At which pressure does the volume per atom of Al2O3 (R-3c) reach 8.01 Å³, within 0.02 Å³? Calculations with rigid-ion Morse in LAMMPS can answer this. Runs were possible at a fixed set of settings only. These were 0, 5, 10, 15 and 20 GPa.

The search begins at 10 GPa, with a result of 8.06 Å³. The search tries 20 GPa next and gets 7.82 Å³. The reason for this choice is simple. The value was too high, and pressure lowers the volume per atom. The target lies between the results at 10 GPa and 20 GPa. So we try 15 GPa, which lies in between. It gives 7.94 Å³. The best the search can offer is 10 GPa, with 8.06 Å³. It is not within the tolerance. The target of 8.01 Å³ lies between the results for the neighbouring settings 10 GPa and 15 GPa. On a straight line between those results, it would be reached at about 12.1 GPa.